Calculations with PBEsol in VASP 6.6.1 were run one candidate at a time to find which of 14 films that contain nickel gives an ionisation energy of 3.44 eV within 0.10 eV. Earlier calculations had given the following values of mean nearest-neighbour distance for the candidates.

| candidate | crystal structure | film | mean nearest-neighbour distance (Å) |
|---|---|---|---|
| La2ZnNiO6(11-20) | R-3 | 11.0 Å | 1.97 |
| LuScNi2Sb2(11-20) | R3m | 4.3 Å | 2.46 |
| LaNiBi(110) | half-Heusler | 11.7 Å | 2.70 |
| LuNiP(110) | half-Heusler | 8.2 Å | 2.38 |
| KMgNiIO6(11-20) | P312 | 10.4 Å | 1.95 |
| HfNiSi(110) | half-Heusler | 8.1 Å | 2.38 |
| LuNiSb(110) | half-Heusler | 4.4 Å | 2.51 |
| MgTiNi2Bi2(11-20) | R3m | 4.3 Å | 2.43 |
| NiTeSe(11-20) | P3m1 | 3.7 Å | 2.34 |
| Rb2NiF6(110) | Fm-3m | 8.9 Å | 2.03 |
| TiNiO3(0001) | R-3 | 9.0 Å | 1.87 |
| CaZrNi2Sb2(11-20) | R3m | 4.3 Å | 2.49 |
| NiS2(110) | Pa-3 | 3.9 Å | 2.10 |
| NiS(101) | P4_2/mmc | 8.5 Å | 2.12 |

The candidates were ordered using a trend found in earlier results for films that contain nickel: those with a larger mean nearest-neighbour distance mostly had a lower ionisation energy.

A first calculation for MgTiNi2Bi2(11-20) returned 4.17 eV.

Too high. The next candidate, LuNiSb(110), had a larger mean nearest-neighbour distance (2.51 Å) and gave 3.56 eV.

The value was above the target. LaNiBi(110) followed, with a larger mean nearest-neighbour distance of 2.70 Å, and yielded 3.44 eV.

This crystal fulfilled the target, 3.44 eV, and the search ended after three runs.